# Tuning the band gap of HfSnO4 (Cmmm) by strain along [100] under uniaxial stress

We determine the strain along [100] under uniaxial stress for which the band gap of HfSnO4 (Cmmm) comes to 3.680 eV, within 0.010 eV, by a sequence of calculations with G0W0@PBE in ABINIT. The geometries on which these values rest were obtained by relaxation with PBE. At settings other than 0, +1, +2 and +3 %, no runs could be done.

Starting at +2 %, one obtains 3.528 eV.

The value lies below the target. To establish the direction of change, a further run is made at 0 %, which yields 3.687 eV. The result therefore agrees with the target of 3.680 eV within the tolerance, and no further run is needed.